I looked for the strain along [010] under uniaxial stress at which Ga2BiSbTe6 (Pm) has a mean nearest-neighbour distance of 2.878 Å, allowing 0.001 Å either way, and used PBE+D3(BJ) in VASP for every run. Runs can be done at -2.25, -1.5, -0.75 and 0 % and at no other setting.

I began with a run at -1.5 % and got 2.882 Å. The value so far is too high. Since stretching a crystal usually moves its atoms apart, I moved to -2.25 %, which gave 2.878 Å. Since this lies within the tolerance, no further runs were needed. The search took two runs in total.